Our target is a band gap of 1.593 eV, with a tolerance of 0.200 eV. The candidates are 15 crystals of space group Pnma. We compute their band gaps one by one with PBEsol in the unnamed code. Earlier calculations provide one number per candidate, the formation energy. The table shows them.

```
candidate  formation energy (eV/atom)
CsSnBr3                         -1.35
AlSiP3                          -0.35
Cr2GeO4F2                       -2.09
RhGe                            -0.59
Li2MgP                          -0.50
BaFe2Se3                        -0.80
YTa3O9                          -3.10
AgSbS                           -0.07
BaCl2                           -2.65
GdScO3                          -3.60
CsPbBr3                         -1.43
YAlO3                           -3.43
Cs2O                            -1.01
TiNiGe                          -0.75
TlAgSe                          -0.21
```

Earlier results give us a guide for crystals of space group Pnma. In them, the formation energy and the band gap mostly move in opposite directions. So a higher formation energy points to a smaller band gap. The search begins with YAlO3, which gives 5.654 eV. Too high. Next comes TiNiGe, with a higher formation energy of -0.75 eV/atom. It yields 0.000 eV. We draw a straight line through the last two results. It reaches the target near a formation energy of -1.51 eV/atom. The closest candidate left is CsPbBr3 (-1.43 eV/atom), which gives 2.753 eV. A straight line through the last two results puts the target at a formation energy of about -1.14 eV/atom. Of the remaining crystals, Cs2O comes nearest, with -1.01 eV/atom. It gives 1.659 eV. This lies within the tolerance. The search therefore stops at this crystal.